Calculations in tblite with GFN1-xTB are used here. They should find the biaxial strain in the (100) plane at which W4Se5S3 (Cm) reaches an in-plane stress of 2.85 GPa, within 0.30 GPa. Only a limited set of settings is available. It consists of -1.5, -0.75, +0.75 and +1.5 %.

The first run, at -1.5 %, gives -3.42 GPa. Our value is too low. Because more stretching needs more tensile stress, the search moves toward -0.75 %. That run gives -1.66 GPa. By a straight line through the last two points, the target lies at about +1.17 %. The run at +1.5 %, the nearest setting, gives 3.05 GPa. The result matches 2.85 GPa within the tolerance. We stop here.